Finding which of the 16 crystals of four elements has an effective electron mass of 0.388 mₑ, within 0.030 mₑ, meant calculating the candidates one after the other, which I did with MS2 in VASP. Before these calculations, the structures were relaxed with PBEsol. The following table gives the band gap of all the candidates, as found in earlier calculations.

| candidate | structure | band gap (eV) |
|---|---|---|
| Ba2HfTiO6 | P4/mmm | 2.664 |
| BaSn2PbO6 | Pmm2 | 1.482 |
| HfSi2GeO8 | I-4m2 | 1.918 |
| Na2Ag2TeSe | P4mm | 0.427 |
| MgAg2SiO4 | I-4 | 0.695 |
| SiGe2SnO8 | Immm | 2.299 |
| BaSrZr2O6 | P4/mmm | 3.578 |
| ZnGa4CdO8 | F-43m | 2.150 |
| BaSrHf2O6 | Fm-3m | 3.870 |
| Al7GaSb4As4 | Cm | 0.806 |
| BaHf2PbO6 | Pmm2 | 3.678 |
| Y2Sc2InN5 | P1 | 1.041 |
| CaCdC2O6 | R-3 | 4.038 |
| BaSrTi2O6 | P4mm | 2.225 |
| BaSrHf2O6 | P4/mmm | 3.873 |
| RbAuI2Br | P-1 | 0.302 |

The choice was guided by earlier results for crystals of four elements, where those with a larger band gap mostly also have a larger effective electron mass.

My first choice was CaCdC2O6, and its effective electron mass turned out to be 0.796 mₑ. That is too high, so next I took a crystal with a smaller band gap: HfSi2GeO8, whose band gap is 1.918 eV. It gave 0.372 mₑ. This is therefore the crystal the search was meant to find, reached after two runs.